For FeI2 (single layer), we look for the biaxial strain in its plane that gives a density of states near the Fermi level of 1.070 states/eV per atom (within 0.004 states/eV per atom). Calculations with PBEsol in SIESTA will tell us. Keep in mind that we cannot pick any setting we like. Runs exist for 0, +0.5, +1 and +2 % and nothing else.

We start at 0 %. The result is 1.059 states/eV per atom. We started at the extreme setting. The value was too low. So we can only move in one direction, and +0.5 % comes next. It gives 1.079 states/eV per atom. Neither 0 % nor +0.5 % works. They are neighbouring settings, and the target of 1.070 states/eV per atom lies between their results, but outside the tolerance of each. The best we can offer is +0.5 %, with 1.079 states/eV per atom. A straight line between the two points crosses the target at about +0.28 %.